For CuCl (P4_2/ncm), I'm looking for the number of layers that gives a minimum direct gap of 4.097 eV ± 0.020 eV, using HSE06 in VASP 6.6.1. The geometries used here were relaxed with PBE+D3(BJ) first. The runs are limited to the following settings: 1, 2, 3 and 4 layers.

At 4 layers the result is 3.755 eV.

The value from the first run is too low, and that run used the end setting of the range. So the only settings worth trying are on the opposite side. With 3 layers the result is 3.782 eV.

Right direction, not far enough yet. Going on to 1 layer gives 4.098 eV.

Good enough. The search ends here, after three runs in total.